Target for this search: a band gap of 0.70 eV for Se (P3_121), within 0.06 eV, set by choosing the share of Se replaced by S. The runs are done with PBE+D3(BJ) in VASP 6.6.1. We can run the calculations at 0, 16.7, 50 and 83.3 %, and at no other settings.

The search begins at 0 %, which gives 0.45 eV.
Too low at the extreme setting means the remaining settings are all on one side. The next run uses 50 % and returns 1.07 eV.
The linear estimate through the last two points is about 20 %. At 16.7 %, the nearest setting available, the result is 0.68 eV.
Being within the tolerance, this result concludes the search.